## Identifying, among crystals that contain oxygen, a crystal with the required band gap

Calculations with the unnamed plane-wave code, using HISS, are performed candidate by candidate in order to find which of 13 crystals that contain oxygen has a band gap of 5.00 eV, within 0.20 eV. The geometries used here are those obtained from an earlier relaxation with HSE06. The mean atomic mass is already known for every candidate and is listed in the following table.

```json
[
  {"candidate": "Ba2ScAl3O8", "structure": "P3", "mean atomic mass (u)": 37.75},
  {"candidate": "BaSrPb2O6", "structure": "Imm2", "mean atomic mass (u)": 73.53},
  {"candidate": "MgWO4", "structure": "P2/c", "mean atomic mass (u)": 45.36},
  {"candidate": "HfO2", "structure": "Pca2_1", "mean atomic mass (u)": 70.16},
  {"candidate": "BaMoO4", "structure": "I4_1/a", "mean atomic mass (u)": 49.55},
  {"candidate": "TiO2", "structure": "Pbcn", "mean atomic mass (u)": 26.62},
  {"candidate": "La2MgMnO6", "structure": "R-3", "mean atomic mass (u)": 45.31},
  {"candidate": "Li2O", "structure": "antifluorite", "mean atomic mass (u)": 9.96},
  {"candidate": "MgTiO3", "structure": "R3c", "mean atomic mass (u)": 24.03},
  {"candidate": "MgSiO3", "structure": "Cmcm", "mean atomic mass (u)": 20.08},
  {"candidate": "Ag2SeO4", "structure": "Fddd", "mean atomic mass (u)": 51.24},
  {"candidate": "Cd5S4O", "structure": "I-4m2", "mean atomic mass (u)": 70.63},
  {"candidate": "BaSrGe2O6", "structure": "Fm-3m", "mean atomic mass (u)": 46.62}
]
```

The choice is guided by earlier results for crystals that contain oxygen, in which the band gap is mostly smaller where the mean atomic mass is higher.

1. First in line is BaSrGe2O6, with a calculated band gap of 2.52 eV.
2. As the result falls short of the target, the next candidate should have a lower mean atomic mass. TiO2, with 26.62 u, yields 5.00 eV.

This is the crystal that was sought, and the search ends after two runs.